## Finding the biaxial strain in the (001) plane that gives PbTiO3 (Amm2) the wanted minimum direct gap

At which biaxial strain in the (001) plane does the minimum direct gap of PbTiO3 (Amm2) reach 2.45 eV, within 0.01 eV? Calculations with LDA in PySCF 2.15.1 are used to find out. All structures had been relaxed with PBE before these calculations. Runs can be performed at -2, -1, 0, +1 and +2 % and at no other settings.

A first calculation at 0 % yields 2.52 eV. This is too high, and one run does not show which direction to take. A second run at -2 % gives 2.62 eV.

The last two runs, joined by a straight line, meet the target near +1.4 %. Of the available settings, +1 % is closest. It gives 2.48 eV. A linear estimate from the last two results puts the target near +1.6 %. The closest setting available, +2 %, gives 2.45 eV. The target was 2.45 eV. This result is within the tolerance, so no further run is needed.